Which of 12 crystals that contain sulfur has a band gap of 0.31 eV, to within 0.07 eV? Each candidate is calculated in turn with r2SCAN in VASP.

For reference, the table below lists the formation energy of every candidate from previous calculations.

```json
[
  {"candidate": "Pb4Se3S", "structure": "P4/mmm", "formation energy (eV/atom)": -0.672},
  {"candidate": "La2BeSb2S", "structure": "P-6m2", "formation energy (eV/atom)": -0.866},
  {"candidate": "AlInS3", "structure": "Cm", "formation energy (eV/atom)": -0.954},
  {"candidate": "CuAg2AsS4", "structure": "Ama2", "formation energy (eV/atom)": -0.098},
  {"candidate": "Hg4Te2SeS", "structure": "P4/mmm", "formation energy (eV/atom)": -0.018},
  {"candidate": "Pb4Te2SeS", "structure": "Pmmm", "formation energy (eV/atom)": -0.535},
  {"candidate": "MgZn3P2S", "structure": "P4/mmm", "formation energy (eV/atom)": -0.180},
  {"candidate": "Ag2S", "structure": "P2_12_12_1", "formation energy (eV/atom)": -0.106},
  {"candidate": "ZnCu2PbS4", "structure": "Ama2", "formation energy (eV/atom)": -0.429},
  {"candidate": "CdSbS2Br", "structure": "C2/m", "formation energy (eV/atom)": -0.677},
  {"candidate": "InS", "structure": "I4/mcm", "formation energy (eV/atom)": -0.578},
  {"candidate": "MgCd7Se2S6", "structure": "P3m1", "formation energy (eV/atom)": -0.883}
]
```

In earlier results for crystals that contain sulfur, those with a higher formation energy have mostly had a smaller band gap. This trend, which holds for crystals that contain sulfur, is used to guide the choice. The first calculation, for CuAg2AsS4, gives a band gap of 0.00 eV. The value is below the target. The next candidate has a lower formation energy: Ag2S, at -0.106 eV/atom, which gives 0.00 eV. Too low, so MgZn3P2S is chosen next for its lower formation energy of -0.180 eV/atom. Its result is 0.00 eV. This is too low, so a crystal with a lower formation energy is tried next: ZnCu2PbS4, whose formation energy is -0.429 eV/atom. It gives 0.00 eV. As the result is too low, the search moves to a lower formation energy, choosing InS (-0.578 eV/atom). This gives 0.43 eV. The last two results, joined by a straight line, reach the target at a formation energy of approximately -0.536 eV/atom. The next candidate is therefore Pb4Te2SeS (-0.535 eV/atom), giving 0.36 eV. This is the crystal being sought, so the search ends here.